Tuning the minimum direct gap of Mg3BN3 (P4/mmm) by thickness of a film with (110) faces

This entry determines, by TPSS calculations in VASP 6.6.1, the thickness of a film with (110) faces at which Mg3BN3 (P4/mmm) attains a minimum direct gap of 1.12 eV within 0.03 eV. The structures used here had been relaxed beforehand with HSE06, not with the method of the calculations themselves. The available settings are limited to 4.4, 6.5, 8.7 and 10.9 Å. No other settings can be run.

I start at 10.9 Å and obtain 0.95 eV.

I began at an extreme setting, and the value came out too low. That leaves the settings on a single side, and of these I take 8.7 Å next. The result is 1.10 eV.

This is within the tolerance, so I stop here.